The question is which of 8 sheets that contain boron reaches an electron affinity of 1.8 eV, with a tolerance of 0.1 eV. Candidates are calculated individually with LDA in GPAW 26.7.0.

Earlier calculations provide the mean nearest-neighbour distance of all candidates. They are collected in the table below.

| candidate | form | mean nearest-neighbour distance (Å) |
|---|---|---|
| B3P2N | 2 layers | 1.5801 |
| BP | single layer | 1.8359 |
| BN | 2 layers | 1.4367 |
| B2PN | single layer | 1.5476 |
| Al3BN4 | single layer | 1.6089 |
| BSb | single layer | 2.1146 |
| AlB3N4 | single layer | 1.4868 |
| AlBN2 | single layer | 1.5247 |

In earlier results for sheets that contain boron, the mean nearest-neighbour distance and the electron affinity mostly rise together: a larger mean nearest-neighbour distance comes with a larger electron affinity. This is used to select candidates.

The first candidate is BP, with an electron affinity of 4.5 eV. To bring the value down, BN is calculated next, with a smaller mean nearest-neighbour distance of 1.4367 Å. It yields 1.8 eV. This crystal meets the target, which ends the search.